**Tuning the energy above the undeformed crystal of GaAs (zinc blende) by shear strain ε_xy**

We run the unnamed code with PBEsol at several values of the shear strain ε_xy until the energy above the undeformed crystal of GaAs (zinc blende) lies within 0.2 meV/atom of 6.2 meV/atom. Runs are possible only at +1.14, +1.43, +1.71 and +2 %, and the search therefore stays within this set.

Starting at +1.14 %, we find 2.0 meV/atom.

So far the value is too low. We know that the energy rises as the crystal is deformed further. The next run therefore uses +1.43 % and returns 3.2 meV/atom.

We keep the direction and extend it to +1.71 %. The result is 4.6 meV/atom.

Not far enough yet. The next run goes on to +2 % and returns 6.2 meV/atom.

The value falls within the tolerance. We stop the search.